## Selection among crystals of space group P4/mmm by formation energy

Which of 13 crystals of space group P4/mmm has a formation energy of -0.7094 eV/atom, within 0.0700 eV/atom, is determined by calculating the formation energy of one candidate at a time with r2SCAN in VASP 6.6.1.

For each candidate, the mean nearest-neighbour distance from earlier calculations is given in the following table.

```
candidate   mean nearest-neighbour distance (Å)
Al6CoPtIr4                               2.5702
Al4Ni3Pd                                 2.5042
AuHg2                                    2.9074
MgAlHC                                   2.1307
TiNb4Ru5                                 2.7143
TaNbMo6                                  2.7592
CsCu4Se3                                 2.5888
ScH2F                                    1.9574
Ca2MgPN                                  2.4066
ThPb                                     3.4346
LuYIn6                                   3.2315
NaTi2BiO6                                2.0801
ZnRu2Ge                                  2.5763
```

The selection relies on a trend seen in earlier results for crystals of space group P4/mmm: a larger mean nearest-neighbour distance mostly accompanies a higher formation energy. Starting with CsCu4Se3, the calculated formation energy is -0.4693 eV/atom. This is above the target, so a crystal with a smaller mean nearest-neighbour distance is taken next: Ca2MgPN, with a mean nearest-neighbour distance of 2.4066 Å. It gives -1.1123 eV/atom. From the last two results, a linear estimate locates the target at a mean nearest-neighbour distance of about 2.5208 Å. Al4Ni3Pd, at 2.5042 Å, is the closest candidate left and gives -0.7386 eV/atom. This meets the target within the tolerance, and the crystal sought is thus identified.